Matching a wanted density within crystals that contain tellurium

Among 11 crystals that contain tellurium, one is sought whose density is 7.970 g/cm³ within 0.100 g/cm³. Calculations with PBEsol in VASP 6.6.1 are run on one candidate after another.

The table below gives the mean atomic mass of each candidate, which is known beforehand.

```
candidate             mean atomic mass (u)
MoTeO6 (P2_1/m)                         40
CdSnTeSe (P4/mmm)                      109
Cd3HgTe2SeS (Cm)                       113
ZnSnPb6Te5Se3 (Amm2)                   144
Pb5Te4S (I4/mmm)                       158
Sn3TeSeS (I4mm)                         99
KIn3Sb2Te2 (P-4m2)                     110
Sn2PbTe2Se (P3m1)                      130
Zn2Hg2Te2SeS (P3m1)                    112
Ge5Te3Se2 (R-3m)                        90
Sr4TeO3 (Pm-3m)                         66
```

Earlier results for crystals that contain tellurium show that those with a higher mean atomic mass mostly have a higher density. We use this to choose the next candidate.

We start with CdSnTeSe and get 6.822 g/cm³.

The value falls short, so we pick Sn2PbTe2Se, with a higher mean atomic mass of 130 u. Its result is 7.142 g/cm³.

Since the result is too low, we turn to Pb5Te4S, which has a higher mean atomic mass (158 u). It gives 8.194 g/cm³.

By a linear estimate, the target needs a mean atomic mass of about 152 u. Among the remaining crystals, ZnSnPb6Te5Se3 is closest at 144 u. Its result is 7.970 g/cm³.

This is the crystal we were looking for, so the search stops here.